We look for a crystal with a substitution energy of 3.19 eV, within 0.20 eV, among 11 bismuth-doped crystals. Candidates are calculated one at a time with PBEsol, using VASP.

For each candidate, the change in volume per atom has been calculated before. These values are collected in the table below.

| candidate | crystal structure | defect | change in volume (%) |
|---|---|---|---|
| Ti2NbAs2C | P3m1 | Bi-doped, cell of 24 atoms | 4.028 |
| Al2AsP | R3m | Bi-doped, cell of 52 atoms | 1.238 |
| RuSb2 | Pnnm | Bi-doped, cell of 24 atoms | 0.736 |
| CdPbTe2 | R-3m | Bi-doped, cell of 28 atoms | -0.096 |
| Ru4SiGe3 | R3 | Bi-doped, cell of 32 atoms | 3.010 |
| RbGaSbH | P3m1 | Bi-doped, cell of 36 atoms | 0.575 |
| Li2NbOsO6 | R-3 | Bi-doped, cell of 40 atoms | 2.260 |
| ZnCdO2 | P3m1 | Bi-doped, cell of 36 atoms | 1.388 |
| Zn2BeCd3S6 | P3m1 | Bi-doped, cell of 36 atoms | 1.430 |
| Li2Mg3As2Se | P4/mmm | Bi-doped, cell of 32 atoms | 2.754 |
| HfTiCN | I-4m2 | Bi-doped, cell of 32 atoms | 3.724 |

The selection is guided by a trend seen in earlier results for bismuth-doped crystals: a larger change in volume per atom mostly comes with a higher substitution energy. We start with Bi-doped ZnCdO2, which gives 0.24 eV. That is too low. A candidate with a larger change in volume per atom is needed, so Bi-doped Ru4SiGe3 (3.010 %) comes next and gives 3.13 eV. This crystal meets the requirement, and the search ends here.